This part of the work searches over biaxial strain in the (001) plane for K2PtCl6 (Fm-3m) until its band gap matches 1.856 eV to within 0.008 eV, using r2SCAN calculations in VASP 6.6.1. The available settings are -2.25, -1.5, -0.75 and 0 %, and nothing in between can be run.

The first run, at 0 %, gives 2.020 eV. A value that is too high from the very end of the range narrows things down to one side. Our next run therefore used -1.5 %, and it returned 1.915 eV. The linear estimate from the two most recent runs is about -2.34 %, so we went to the nearest available setting, -2.25 %. That gives 1.858 eV. This meets the target of 1.856 eV within the tolerance, and the search is finished.